This search concerns SrSnO3 (Imma). We want the strain along [100] under uniaxial stress at which its band gap is 1.514 eV, within 0.006 eV. All runs use PBE in VASP. Pick the setting from this list: 0, +0.8, +1.6 and +2.4 %. Other values cannot be run.

The first run is at 0 %. It gives 1.587 eV. The first setting was at the edge of the range. Its result is too high. The remaining settings all lie on one side of it. Next comes +0.8 %, which gives 1.557 eV.

A straight line through the last two runs reaches the target at about +1.95 %. The nearest available setting is +1.6 %. It gives 1.515 eV. We are close enough to 1.514 eV now, so we stop. In total we made three runs.

Here are all the runs, listed in the order in which they were done.

| strain (%) | band gap (eV) |
|---|---|
| 0 | 1.587 |
| 0.8 | 1.557 |
| 1.6 | 1.515 |